For SiC (P-6m2), we search for the strain along [1-100] under uniaxial stress that gives a minimum direct gap of 1.975 eV within 0.006 eV. The runs use PBEsol in PySCF. Before these calculations, all structures had been relaxed with r2SCAN+rVV10. Calculations are available only at -2, -1, 0, +1 and +2 %.

A first run at 0 % yields 1.924 eV. This is too low. One run does not show which way to go. A second run at −1 % gives 1.958 eV. The last step went the right way but not far enough. The next run, at −2 %, gives 1.972 eV. This is within the tolerance of the target, so the search stops.